Finding the pressure that gives GaInAsP (Pmm2) a chosen lattice parameter b

We seek the pressure at which GaInAsP (Pmm2) has a lattice parameter b of 4.061 Å, to within 0.002 Å. The answer comes from PBEsol calculations run in VASP 6.6.1. Runs can be carried out at 0, 0.5, 1 and 2 GPa, and at no other setting.

At 0 GPa, the first calculation gives 4.079 Å.

So far the value is too high. The relevant fact is that pressure usually shortens the lattice parameters. Accordingly, 1 GPa is tried next. Its result is 4.061 Å.

This meets the target of 4.061 Å within the tolerance. Two runs were needed in total.